The aim is a crystal among 9 crystals that contain lithium whose effective hole mass is 1.348 mₑ, within 0.100 mₑ. The effective hole mass is obtained with mBJ in VASP 6.6.1 for one candidate after another. All calculations use crystal structures relaxed previously with PBE.

Below is the band gap of each candidate, taken from earlier calculations.

\begin{tabular}{lr}
\hline
candidate & band gap (eV) \\
\hline
Li2WSnO6 (R3) & 3.79 \\
LiNbS3 (R3c) & 1.09 \\
NaLiTa2O6 (R3) & 4.60 \\
CsLi3S2 (P-3m1) & 4.39 \\
LiBS2 (R3m) & 1.70 \\
Li2AlGaGe2 (R3m) & 0.49 \\
Li16Sb2N8O (R-3) & 3.67 \\
Li3PSe4 (I-42m) & 2.61 \\
KLiNb2O6 (R3) & 3.39 \\
\hline
\end{tabular}

Earlier results for crystals that contain lithium show that those with a larger band gap mostly have a larger effective hole mass. This trend guided the choice of candidates.

The first candidate is KLiNb2O6, with an effective hole mass of 1.984 mₑ.

Since the value is above the target, LiBS2 is chosen for its smaller band gap of 1.70 eV. Its result is 0.938 mₑ.

A straight line through the last two results puts the target at a band gap of about 2.36 eV. Li3PSe4 comes nearest among those left, at 2.61 eV, and gives 1.280 mₑ.

This is the crystal sought. The search took three runs.